We search for the biaxial strain in the (100) plane that gives Ca4HfN4 (P-1) a band gap of 2.992 eV within 0.009 eV. The band gap is calculated with PBE0@PBE in GPAW. Before these calculations, the structures were relaxed with r2SCAN. Only the settings -2, -1, 0, +1 and +2 % are available for calculation.

Starting at +1 %, the result is 2.860 eV.

The value lies too low. To find which way to go, the next run is at -1 %, and it gives 2.950 eV.

A straight line through the last two runs reaches the target at about -1.9 %. The nearest available setting is -2 %, which gives 2.994 eV.

The deviation from 2.992 eV is within the tolerance. In total, the search took three runs.

All runs described above are collected in the following table in chronological order.

```
strain (%)  band gap (eV)
1                   2.860
-1                  2.950
-2                  2.994
```